To locate the share of Sc replaced by Al giving a maximum zone-centre vibration frequency of 524 cm⁻¹ (within 9 cm⁻¹) for ScN (rock salt), a series of PBE calculations was run in SIESTA. The grid of settings comprised 0, 25, 50, 75 and 100 % only.

At 25 %, the initial calculation yielded 548 cm⁻¹.

As the first result lay above the target and its dependence on the setting was not yet known, the next run was made at 0 %. This gave 525 cm⁻¹.

This was within the tolerance, and the search ended.